**Minimum direct gap of crystals that contain oxygen: locating a target value**

Which of the 14 crystals that contain oxygen has a minimum direct gap of 2.84 eV, within 0.10 eV, is found by calculating candidates in turn with LDA in GPAW 26.7.0. The geometries come from an earlier relaxation with HSE06. The table below gives the known mean atomic mass of each candidate.

\begin{tabular}{lrr}
\hline
candidate & structure & mean atomic mass (u) \\
\hline
Cd2SnO4 & Pbam & 58.2 \\
SrHfO3 & I4/mcm & 62.8 \\
Ba2TaBiO6 & C2/m & 76.1 \\
BaSnPbO4 & Cmc2\_1 & 75.3 \\
SiO2 & C2/m & 20.0 \\
ScTaSn2O6 & Fm-3m & 55.9 \\
ZnGa2O4 & spinel & 38.4 \\
Ca4Bi2O & I4/mmm & 84.9 \\
In2O3 & R-3c & 55.5 \\
ScTaPb2O6 & Fm-3m & 73.6 \\
Na2InH4IO4 & P4/nmm & 29.6 \\
GaSiO3 & P-31m & 29.2 \\
SiGeO4 & I-4 & 27.5 \\
GaBiO3 & Cm & 65.3 \\
\hline
\end{tabular}

The choice is guided by earlier results for crystals that contain oxygen: in these, a higher mean atomic mass mostly comes with a smaller minimum direct gap.

The search begins with Ba2TaBiO6, which gives 2.44 eV. Too low. Next is a crystal with a lower mean atomic mass, namely ScTaPb2O6 (73.6 u), which gives 2.47 eV. The value is below the target. The next candidate, GaBiO3, has a lower mean atomic mass of 65.3 u and yields 3.00 eV. The search ends without a match. From the results so far and the rule that guided the search, the wanted crystal should have a mean atomic mass between 65.3 u and 73.6 u, but none of the untried candidates falls in that interval. The closest result was that of GaBiO3, at 3.00 eV.